At which biaxial strain in the (001) plane does the volume per atom of ZrTi2VC4 (Pmmm) come to 10.1 Å³? The answer is found by calculations with PET-MAD-S 1.6 in UPET. A deviation of up to 0.1 Å³ is accepted. The available settings are limited to -3.6, -2.4, -1.2 and 0 %.

A first calculation is made at 0 %. It returns 10.6 Å³. The value so far is too high. Since stretching a crystal usually gives it more volume, the next setting is taken from the side this points to. That setting is −2.4 %. It gives 10.3 Å³.

Fitting a straight line to the last two runs gives an estimate of −4.0 %. The run is made at −3.6 %, the nearest available setting. The result is 10.1 Å³. The result is close enough to the target. The search finishes after three runs.